This report covers a search for the share of Ga replaced by In that gives Ga4Sb3P (Amm2) a lattice parameter b of 8.6782 Å within 0.0300 Å, based on vdW-DF-cx calculations in SIESTA 5.4.2. Calculations are restricted to the settings 0, 25, 50, 75 and 100 %.

At 0 %, the first calculation yields 8.5197 Å.

With 50 %, the next run gives 8.7595 Å. This follows from the first run, which used the outermost setting and returned a value that was too low, so only one side of the range was left to search.

Fitting a straight line to the last two results puts the target near 33 %. A run at 25 %, the nearest available setting, yields 8.6807 Å.

The search ends here, since the result is close enough to the target. Total: three runs.